To find which of 13 films with (010) faces that contain oxygen comes within 0.100 eV of an electron affinity of 5.738 eV, I ran LDA in GPAW for one candidate at a time. Structure relaxation was done earlier, with r2SCAN.

For each candidate, the band gap is known from previous calculations:

| candidate | crystal structure | film | band gap (eV) |
|---|---|---|---|
| Bi2O3(010) | P2_1/c | 8.1 Å | 2.4 |
| ZrGeO4(010) | P2_1/c | 4.7 Å | 2.8 |
| ZrHfO4(010) | Pmmn | 5.4 Å | 2.4 |
| LiGaO2(010) | Pna2_1 | 9.6 Å | 2.8 |
| PbO2(010) | Pbcn | 8.9 Å | 0.2 |
| TiO2(010) | Pbca | 13.8 Å | 2.2 |
| SiGeO4(010) | Cmmm | 6.1 Å | 2.5 |
| PbSO3(010) | P2_1/m | 10.8 Å | 2.9 |
| SrSO3(010) | P2_1/m | 10.5 Å | 3.9 |
| LiBO2(010) | P2_1/c | 10.9 Å | 5.3 |
| Mg5ZnO6(010) | Cmmm | 12.7 Å | 2.4 |
| MgHf2O5(010) | Cmcm | 10.3 Å | 3.4 |
| Al2SiGeO7(010) | Cm | 7.8 Å | 2.8 |

In earlier results for films with (010) faces that contain oxygen, the electron affinity was mostly smaller where the band gap was larger. I took this as the guide for the search.

1. SrSO3(010) comes first. The calculation gives 2.082 eV.
2. That is too low, so the next candidate has a smaller band gap: TiO2(010), at 2.2 eV. It gives 5.804 eV.

So this crystal is the one that was wanted, and no further candidates need to be checked.